This part of the data set asks at which share of C replaced by Si the density of C (diamond) reaches 3.32 g/cm³, within 0.05 g/cm³. The answer comes from calculations with Tersoff in LAMMPS 22 Jul 2025. Within this data set, results can only be looked up at 0, 12.5, 50, 87.5 and 100 %.

Starting at 100 %, the calculation gives 2.33 g/cm³. The first run used a setting at one end of the available range, and its value came out too low. Only settings on one side of it remain, so the next run uses 50 %. It gives 3.21 g/cm³. The result came closer to the target but did not reach it, so the search continues to 12.5 %. There the result is 3.46 g/cm³. The search stops here without a setting that fits. The neighbouring settings 12.5 % and 50 % give results on both sides of 3.32 g/cm³, but both are outside the tolerance. The closer of the two is 50 %, with 3.21 g/cm³. A straight line between them suggests about 34 % as the point where the target would be met.